The aim is to find which of 11 crystals of space group C2/m has a volume per atom of 13.2 Å³, within 0.3 Å³. The volume per atom is calculated with PBE in VASP, one candidate at a time.

The mean atomic mass is already known for each candidate and is listed in the following table.

```
candidate	mean atomic mass (u)
Zn2NiPt3	129.1
Zr3NiGe3	78.6
Tb7Cr4B9	70.9
Tm2FeSi2	90.0
Sc5GaN6	31.5
Ba2TiRuO6	52.0
Al4GeO8	23.7
V2NiP3	42.2
Cu2Pd5	94.2
W3Mo2	148.7
ScAl2Ga2N5	30.8
```

Earlier results for crystals of space group C2/m show that those with a higher mean atomic mass mostly have a larger volume per atom. This trend guides the choice of the next candidate.

The first calculation, for Al4GeO8, yields a volume per atom of 10.2 Å³. As the result falls short of the target, we turn to a crystal with a higher mean atomic mass, namely Tb7Cr4B9 (70.9 u), which yields 17.5 Å³. A straight line through the last two results puts the target at a mean atomic mass of about 43.1 u. Of the candidates left, V2NiP3 (42.2 u) comes nearest, and it gave 13.2 Å³. That value is close enough to the target of 13.2 Å³, so this crystal is the one sought.